### Searching crystals of four elements for a target Young's modulus

Here the question is which of 13 crystals of four elements gives a Young's modulus of 79.83 GPa. A deviation of 3.00 GPa is allowed. The Young's modulus is calculated candidate by candidate, using PBE+D3 in SIESTA 5.4.2.

The mean nearest-neighbour distance of every candidate is known from earlier calculations. Here they are.

| candidate | structure | mean nearest-neighbour distance (Å) |
|---|---|---|
| Na2Ag2TeSe | P4mm | 2.91 |
| Ba2ZnHgO4 | P4/mmm | 2.19 |
| Al3InSb2As2 | Cmm2 | 2.58 |
| K4ZnAsP | R3m | 2.86 |
| AlGaSbP | P3m1 | 2.47 |
| K2Ag2TeSe | P4mm | 3.05 |
| BaCaCl2F2 | R3m | 2.58 |
| Li2Ag2TeSe | P4mm | 2.74 |
| BiSbTe2Se | R3m | 3.03 |
| Bi2IBrO2 | P4mm | 2.69 |
| MgZnAl4O8 | F-43m | 1.94 |
| Rb2CaMgF6 | Fm-3m | 2.27 |
| InAgTeS | I2_12_12_1 | 2.60 |

The choice is guided by earlier results. In crystals of four elements, the mean nearest-neighbour distance and the Young's modulus mostly move in opposite directions. A larger mean nearest-neighbour distance points to a lower Young's modulus.

Start with InAgTeS. The calculation gives 32.53 GPa. Too low. The next candidate needs a smaller mean nearest-neighbour distance. That is Rb2CaMgF6, at 2.27 Å. Its result is 85.94 GPa. Too high. The next candidate needs a larger mean nearest-neighbour distance. That is Al3InSb2As2, at 2.58 Å. Its result is 78.52 GPa. That is close enough to 79.83 GPa. So this crystal is the answer. It took three runs.